At what biaxial strain in the (001) plane does the volume per atom of TaW2MoP4 (Cm) come to 14.69 Å³, to within 0.03 Å³? I looked for it with PET-OMAD-S, run in UPET 0.3.1. The settings available to me are -0.8, 0, +0.8 and +1.6 %, and nothing in between.

I started at 0 %. That gives 14.48 Å³.
Right now the value is too low. Since stretching a crystal usually gives it more volume, I moved to +0.8 %. The value there is 14.61 Å³.
A straight line through the last two runs reaches the target at about +1.29 %. The nearest available setting is +1.6 %, which gives 14.75 Å³.
The search ends without a match. The results for +0.8 % and +1.6 % bracket 14.69 Å³, and there is no setting between these two. Still, neither is close enough. I would report +1.6 %, which gives 14.75 Å³ and is the closer of the two. A linear estimate puts the crossing at about +1.26 %.